Finding the right biaxial strain in the (001) plane for a chosen density in MnGe (P2_13)

For MnGe (P2_13), the aim is a density of 8.17 g/cm³, within 0.02 g/cm³. The question is what biaxial strain in the (001) plane gets there, and PBEsol calculations in VASP 6.6.1 answer it. The search is confined to -1.5, -0.75, 0, +0.75 and +1.5 %, as these are the only settings at which runs can be made.

At 0 %, the starting point, the result is 8.26 g/cm³. The result so far is too high, and physics points the way: stretching a crystal usually lowers its density. Moving accordingly to +1.5 % gives 8.08 g/cm³. Drawing a straight line through the last two results points to roughly +0.75 %. The closest setting on offer, +0.75 %, yields 8.17 g/cm³. That is within the tolerance, so the search ends after three runs.